A search of crystals of four elements for a specified effective hole mass

Using LAK in VASP, the effective hole mass is calculated for one candidate after another, in order to find which of 12 crystals of four elements reaches 0.405 mₑ within 0.040 mₑ. The geometries used here come from a relaxation carried out beforehand with PBEsol. The table below lists the minimum direct gap of each candidate, as obtained in earlier calculations.

```
candidate          minimum direct gap (eV)
Y2AlInN4 (R3m)                         2.0
NaAg2PS4 (I-42m)                       2.7
Y2ScGaN4 (C2/m)                        2.0
Sr2TiPbO6 (P4mm)                       2.0
YAl2InN4 (R3m)                         2.5
Al2In5As6P (Imm2)                      1.2
CaH12Br2O6 (P321)                      4.7
AlB3P2N2 (R3m)                         1.4
ScZn2CuS4 (I-42m)                      2.4
Y6ScInN8 (P2/m)                        1.1
HfSnPb2O6 (Amm2)                       3.0
ZnCd5SeS5 (P3m1)                       1.7
```

Among crystals of four elements, a larger minimum direct gap has in earlier results mostly gone with a larger effective hole mass, and the search is guided accordingly.

For YAl2InN4, the first candidate, the calculation gives 0.715 mₑ. The result lies above the target. The next choice is therefore ZnCd5SeS5, whose minimum direct gap of 1.7 eV is smaller. Its result is 0.510 mₑ. A straight line through the last two results puts the target at a minimum direct gap of about 1.3 eV. Of the crystals left, AlB3P2N2 comes nearest, with 1.4 eV. It gives 0.384 mₑ. The search is thus complete: this crystal meets the requirement within the tolerance.